**Tuning the density of HfO2 (P4_2/nmc) through the biaxial strain in the (001) plane**

We determine, through calculations with PBE in GPAW, the biaxial strain in the (001) plane at which the density of HfO2 (P4_2/nmc) equals 10.558 g/cm³ within 0.030 g/cm³. Because the runs could be performed only at -1.6, -0.8, 0, +0.8 and +1.6 %, the search for the wanted value is restricted to these settings.

Starting at 0 %, the calculation returns 10.286 g/cm³. The value so far was too low. Because stretching a crystal usually lowers its density, the next run used -1.6 %, which gave 10.544 g/cm³. The value is therefore acceptable, and the search concludes after two runs in total.